The question here is at which biaxial strain in the (110) plane the volume per atom of PbO2 (rutile) reaches 14.03 Å³, within 0.02 Å³. It is answered with PBEsol calculations in Quantum ESPRESSO. Calculations for this entry are available only at -0.5, 0, +0.5 and +1 %.

The opening run is made at 0 % and comes out at 14.15 Å³. The value so far is too high, and since stretching a crystal usually gives it more volume, the next setting to try is -0.5 %, which gives 14.03 Å³. This result lies within the tolerance, and the search ends.